The pressure is sought at which the lattice parameter c of GeSnN2 (R-3m) reaches 16.3649 Å, within 0.0200 Å. This is answered by calculations with r2SCAN in the unnamed code. The runs are limited to 0, 2.5, 5 and 7.5 GPa.

The search is started at 0 GPa. The result is 16.5743 Å.

The present value is too high. The side to search is set by a known relation: pressure usually shortens the lattice parameters. Accordingly 2.5 GPa is used. It yields 16.4621 Å.

The last two runs are joined by a straight line. It meets the target at about 4.7 GPa. At 5 GPa, the nearest setting, 16.3600 Å is found.

The run at 5 GPa gives 16.3600 Å. The target is met. The search took three runs.